Calculations with G0W0@LDA in ABINIT 10.8.3 were run to find the biaxial strain in the (0001) plane that brings the minimum direct gap of BaTiO3 (R3m) to 4.53 eV, within 0.01 eV. Before these calculations, all structures had been relaxed with r2SCAN. Only the following settings are available for the runs: 0, +0.5, +1 and +1.5 %.

With the first setting, 0 %, the value is 4.29 eV.

A value that is too low, from a first run at an extreme setting, leaves settings on one side only. Next in line was +0.5 %, which gave 4.38 eV.

A straight line through the last two runs reaches the target at about +1.33 %. The nearest available setting is +1.5 %, which gives 4.53 eV.

This lies within the tolerance, and the search ends here.